The goal is to find the pressure that brings the density of states near the Fermi level of Ni2SnBi (P-6m2) to 0.498 states/eV per atom, with a tolerance of 0.004 states/eV per atom. Each run is an r2SCAN calculation in the unnamed plane-wave code. In this exercise, calculations are limited to 0, 4, 8 and 16 GPa.

Our first run is at 0 GPa. The result is 0.526 states/eV per atom. Our first run sat at the end of the range of settings, and its value came out too high. Only settings on one side remain, so we try 8 GPa next, which gives 0.479 states/eV per atom.

A straight line through the last two runs reaches the target at about 4.8 GPa. The nearest available setting is 4 GPa, which gives 0.500 states/eV per atom. This lies within the tolerance of the target, so no further runs are needed.